# Finding the biaxial strain in the (010) plane that gives Ta2NbVO8 (Pm) a chosen mean nearest-neighbour distance

The question is at which biaxial strain in the (010) plane the mean nearest-neighbour distance of Ta2NbVO8 (Pm) reaches 1.9904 Å, within 0.0010 Å. Calculations with PBEsol in Quantum ESPRESSO answer it. Values can be obtained at 0, +1.5, +3 and +4.5 %, but not in between.

A first run is made at +3 %. The result is 1.9845 Å. The result so far is too low. Since stretching a crystal usually moves its atoms apart, the next setting is +4.5 %. It gives 1.9904 Å. This lies close enough to the target of 1.9904 Å. The search stops after two runs.